This section searches for the biaxial strain in the (100) plane that brings the maximum atomic spin moment of Sr3Ni2O5 (Immm) to 0.364 μB, within 0.005 μB. All runs use PBE in VASP. Only the settings -2.4, -1.2, 0, +1.2 and +2.4 % are open to us for calculations.

The first run, at 0 %, gives 0.341 μB.
We are below the target but cannot yet tell which way to go, so we run at +2.4 % as well. This gives 0.367 μB.
The search stops here, with two runs in total, because this value matches 0.364 μB closely enough.
An interpolation between the runs gives about +2.12 % as the setting for exactly 0.364 μB.